We search among 12 crystals that contain niobium for one with a density of states at the Fermi level of 0.624 states/eV per atom within 0.050 states/eV per atom, computing one candidate after the other with PBEsol in FLEUR. Before these calculations, PBE relaxes the crystal structures.

The candidates and their known mean atomic masses:

```
candidate  structure  mean atomic mass (u)
TiNbMo2      Heusler                  83.2
ZrNb2           Fmmm                  92.3
Ta3NbC4        Pm-3m                  85.5
NbAlMo2      Heusler                  77.9
TaNb            Cmmm                 136.9
NbC        rock salt                  52.5
ZrNbCu2         Pmma                  77.8
NbN         wurtzite                  53.5
NbN          WC type                  53.5
NbVSi2          Cmmm                  50.0
NbN        rock salt                  53.5
NbMo            Cmmm                  94.4
```

To choose candidates, we use a trend from earlier results: among crystals that contain niobium, a higher mean atomic mass mostly comes with a higher density of states at the Fermi level.

First we compute ZrNbCu2 and find a density of states at the Fermi level of 1.201 states/eV per atom. The value lies above the target, so the next candidate has a lower mean atomic mass: NbVSi2 at 50.0 u, giving 0.655 states/eV per atom. This meets the target 0.624 states/eV per atom, so this crystal is the one we look for. The search ends after two runs.